### In search of the right biaxial strain in the (10-10) plane: the strain normal to the plane of NiPd (WC type)

The aim here is to find the biaxial strain in the (10-10) plane at which NiPd (WC type) attains a strain normal to the plane of -0.8 %, to within 0.2 %. The answer comes from calculations with AM05, run in VASP. Within this study, a crystal can be computed at -1.5, -0.75, +0.75 and +1.5 % only.

The search begins at -0.75 %, where the result is 0.8 %.

It is well established that a crystal that is stretched in a plane usually gets thinner across it. As the current result was too high, the setting +0.75 % was the sensible next choice, and it returned -0.8 %.

This meets the target within the tolerance, and two runs were needed in all.